At which pressure does the mean nearest-neighbour distance of CO2 (P6_222) come to 1.3870 Å, within 0.0008 Å? This is answered with calculations in VASP 6.6.1, using r2SCAN. Calculations are available only at 0, 3, 6, 9 and 12 GPa.

The first setting tried is 6 GPa. The calculation gives 1.3786 Å.

The last value was too low. It is known that pressure usually brings the atoms closer together. We therefore try 0 GPa. With this setting the result is 1.3872 Å. The target of 1.3870 Å is met at 0 GPa, with 1.3872 Å.